Target: an effective hole mass of 1.038 mₑ for Si5GeN8 (Pm), within 0.002 mₑ. To get there, the biaxial strain in the (001) plane is changed and each run is calculated in VASP 6.6.1 with PBEsol. We can set up runs at -1.5, 0, +1.5 and +3 % and at no other setting.

First run at 0 %: 1.064 mₑ. With the value above target, the next run goes to -1.5 % to see the trend. It gives 1.150 mₑ. Wrong direction. The next run goes to the other side, +1.5 %, and gives 1.043 mₑ. Moving further in the same direction, to +3 %, gives 1.037 mₑ. This meets the target of 1.038 mₑ. Search ends.